The question here concerns La2LuYO6 (P3m1): what pressure brings its mean nearest-neighbour distance to 2.3238 Å, give or take 0.0010 Å? Calculations with PBE, carried out in VASP, provide the answer. The calculations, however, can only be carried out at 0, 1.5, 3 and 6 GPa, and at no other settings.

Starting at 1.5 GPa, we obtain 2.3300 Å. The result up to this point is too high. It is known that pressure usually brings the atoms closer together, so the setting has to be shifted accordingly, and with 3 GPa the calculation gives 2.3232 Å. The target is met at 3 GPa, where the result is 2.3232 Å. This took two runs. The runs, interpolated, put the setting for exactly 2.3238 Å at approximately 2.87 GPa.